### Search over share of Al replaced by Cd for a chosen lattice parameter c of LiAlSi (P4/nmm)

For LiAlSi (P4/nmm) I look for the share of Al replaced by Cd that brings the lattice parameter c to 6.70 Å, give or take 0.01 Å, using PBEsol in the unnamed plane-wave code. The settings available to me are 0, 6.25, 12.5 and 25 %, and no others.

I start at 6.25 %, which gives 6.66 Å. Too low, and the direction is unknown after one run. Second run at 0 %: 6.62 Å. Taking the last two points as a straight line puts the target at roughly 12.5 %, so I go to 12.5 %, the nearest setting. It gives 6.70 Å. This is close enough to 6.70 Å, and the search ends.